Screening crystals that contain niobium for a chosen volume per atom

Calculations with PBE in VASP were run on 15 crystals that contain niobium, one at a time, to find one whose volume per atom reached 28.808 Å³ within 0.600 Å³. Listed below is the mean atomic mass of each candidate, known in advance.

| candidate | mean atomic mass (u) |
|---|---|
| TaNb2Mn3B3 (Pmma) | 62.67 |
| Nb10Cr3Si (P6_3/mmc) | 79.51 |
| Sr2ScNbO6 (P4/mmm) | 40.91 |
| ZrNbN2 (I4_1/amd) | 53.04 |
| NbVO4 (P-4m2) | 34.64 |
| Li16Nb2N8O (R-3) | 15.74 |
| LuNbO4 (P2_1) | 55.31 |
| Sr2NbAlO6 (P4/mmm) | 39.11 |
| Y2NbTe2S (P-3m1) | 93.00 |
| NbSnTe2Se2 (P2/m) | 104.13 |
| Ti2NbSi6 (C222) | 39.68 |
| ZrNbP (Pnma) | 71.70 |
| LaNb2AlO8 (C2) | 39.97 |
| Hf2TiNbO8 (P2/m) | 52.15 |
| Zr2Nb2Si3Ge (Pm) | 65.64 |

For crystals that contain niobium, earlier results showed mean atomic mass and volume per atom rising together: where the mean atomic mass was higher, the volume per atom was mostly larger as well. The candidates were chosen accordingly. Started with ZrNbN2, which gave 11.436 Å³. To bring the value up toward the target, a higher mean atomic mass was tried: NbSnTe2Se2, at 104.13 u, which gave 29.211 Å³. With 29.211 Å³, NbSnTe2Se2 was close enough to 28.808 Å³. The search ended after two runs.